The search looks for the share of S replaced by Te that brings the lattice parameter a of TaWS4 (single layer) to 3.27 Å within 0.02 Å, using r2SCAN calculations in VASP 6.6.1. Calculations can be run at 0, 25, 50, 75 and 100 % and at no other settings.

A first run at 25 % yields 3.36 Å.

The value is too high. With only one run the direction is unknown, so the next run probes 0 % and gives 3.27 Å.

With this result inside the tolerance, the search for 3.27 Å is complete.